### Finding the biaxial strain in its plane that gives WMoS4 (single layer) a target mean nearest-neighbour distance

Using PET-OMAD-S in UPET 0.3.1, we looked for the biaxial strain in its plane at which the mean nearest-neighbour distance of WMoS4 (single layer) equals 2.4198 Å to within 0.0010 Å. The settings open to us are 0, +1, +2 and +4 %, and no runs are possible in between.

The first run, at 0 %, gives 2.3925 Å. Our current value is too low. Physics points the way here: stretching a crystal usually moves its atoms apart. Following that, we moved to +1 % and obtained 2.3992 Å. Drawing a straight line through the last two results puts the target near +4.1 %, so we run at +4 %, the closest setting available, and get 2.4202 Å. The run at +4 % gives 2.4202 Å, which meets the target of 2.4198 Å. In total, three runs were needed.